Matching a required effective electron mass within crystals that contain cadmium

I ask which of 15 crystals that contain cadmium has an effective electron mass of 0.32 mₑ, within 0.01 mₑ, and calculate the effective electron mass for one candidate at a time with PBE in FLEUR MaX-R8.1. The structures used here had been relaxed beforehand with PBEsol, not with the method of the calculations themselves.

Earlier calculations give the following values of minimum direct gap for the candidates.

```
candidate                   minimum direct gap (eV)
CdHgS2 (P-4m2)                                 0.30
Mg2ZnCdS4 (R-3m)                               1.55
Mg3Cd2O5 (Immm)                                1.96
Mg2CdN2 (P-3m1)                                0.87
CdPbS2 (R-3m)                                  1.16
Cd4TeS3 (P-43m)                                0.75
CdSe (zinc blende)                             0.60
CsCdCl3 (cubic perovskite)                     2.44
CdTe (zinc blende)                             0.75
CdPbSe2 (R-3m)                                 0.76
Ga3InCd2O8 (R-3m)                              1.50
CdPbTe2 (R3m)                                  1.40
In2CdTe4 (I-4)                                 0.90
CsCdBr3 (P6_3/mmc)                             2.96
CdSiCS (P3m1)                                  0.87
```

The choice is guided by a trend seen earlier for crystals that contain cadmium. Where the minimum direct gap is larger, the effective electron mass is mostly larger as well.

For Mg3Cd2O5, the first candidate, the result is 0.26 mₑ.

That is too low, so I turn to a crystal with a larger minimum direct gap: CsCdCl3, whose minimum direct gap is 2.44 eV. It gives 0.25 mₑ.

With CsCdCl3 the value moved the wrong way, which shows that minimum direct gap is not the only factor. I carry on. To bring the value up I take CsCdBr3, whose minimum direct gap of 2.96 eV is larger. It yields 0.32 mₑ.

This run settles the question. CsCdBr3 has a value of 0.32 mₑ.